Dependence of the mean nearest-neighbour distance of Al6CuIr (P-6m2) on the pressure and search for a target value

The aim is to identify the pressure for which the mean nearest-neighbour distance of Al6CuIr (P-6m2) equals 2.4933 Å to within 0.0030 Å. This is addressed by calculations with GPAW at the PBE level. The settings accessible to the calculations are restricted to 0, 2.5, 5 and 10 GPa.

Starting at 0 GPa, the calculation yields 2.5094 Å.

Because pressure usually brings the atoms closer together, and the current value is too high, the search was moved to 5 GPa. There, 2.4762 Å was obtained.

The straight line through the two latest values crosses the target at roughly 2.4 GPa. Accordingly, 2.5 GPa is chosen as the nearest available setting, and 2.4920 Å is obtained.

This is within the tolerance of the target, 2.4933 Å, and the search was ended after three runs.